We search for the biaxial strain in the (010) plane that brings the volume per atom of TaNbAl2O8 (Cm) to 12.248 Å³, with a tolerance of 0.040 Å³. Each run uses PBE in CP2K 2026.2. The choice of settings is limited to -2.4, -1.2, 0, +1.2 and +2.4 %.

We start at 0 % and obtain 12.045 Å³.

The value so far is too low. Since stretching a crystal usually gives it more volume, the next run uses +1.2 %. It gives 12.240 Å³. The result lies within the tolerance, and the target of 12.248 Å³ is met after two runs.